Searching among single layers that contain selenium for a target electron affinity

Among 13 single layers that contain selenium, the aim is to find one with an electron affinity of 4.497 eV, within 0.060 eV, calculating one candidate at a time with PBE in CP2K 2026.2. Listed in the following table is the band gap of each candidate, as obtained in earlier calculations.

```
candidate      band gap (eV)
GeSnSb4Te6Se2            0.6
ZrHf3TeSe7               0.2
Sn3Se2S2O2               1.5
NbSeSI2                  1.4
HfPtSnSe6                0.8
TiSn2Se6                 0.0
WMo3Se2S6                1.6
LaBiSe2O                 1.0
Bi2Sb2Te2SeS3            1.0
Ga4SeS5                  2.1
ZrHf2TeSe5               0.2
BiSb3Te2Se4              0.8
Ge2TeSe                  1.0
```

The choice of the next candidate draws on earlier results for single layers that contain selenium: there, a larger band gap mostly accompanies a smaller electron affinity.

1. For Ge2TeSe, the first candidate, the electron affinity comes out as 3.602 eV.
2. Too low a result points to a smaller band gap, and ZrHf3TeSe7, at 0.2 eV, is calculated next, yielding 5.085 eV.
3. From a straight line through the last two points, a band gap of about 0.5 eV should meet the target. The nearest candidate left is GeSnSb4Te6Se2, at 0.6 eV, giving 4.506 eV.

Since the result is close enough to the target of 4.497 eV, this is the crystal sought, found after three runs.